Target: a shortest interatomic distance of 2.517 Å for WSe2 (P6_3/mmc), within 0.001 Å. Calculations with PBE+D3(BJ) in the unnamed plane-wave code search over biaxial strain in the plane normal to [001]. Only the settings -3, -2.4, -1.8, -1.2, -0.6 and 0 % are available for runs.

Run one: -1.8 %, with 2.524 Å. The current value is too high. As stretching a crystal usually moves its atoms apart, the search steps to -3 % and obtains 2.518 Å. That meets the target of 2.517 Å within tolerance. The search stops here, after two runs.